Calculations with HSE06 in the unnamed plane-wave code are used to find the shear strain between [110] and [001] at which the mean nearest-neighbour distance of BP (zinc blende) comes to 1.9501 Å, to within 0.0010 Å. Calculations are available only at 0, +1.5, +3 and +4.5 %.

At 0 %, the starting point, the calculation gives 1.9589 Å. A value that is too high at the very edge of the range leaves only one direction open. Accordingly, +3 % is tried next, with a result of 1.9410 Å. The last two results, joined by a straight line, point to about +1.5 %. The nearest available setting is used, at +1.5 %, and gives 1.9499 Å. With this result inside the tolerance, the search is complete after three runs.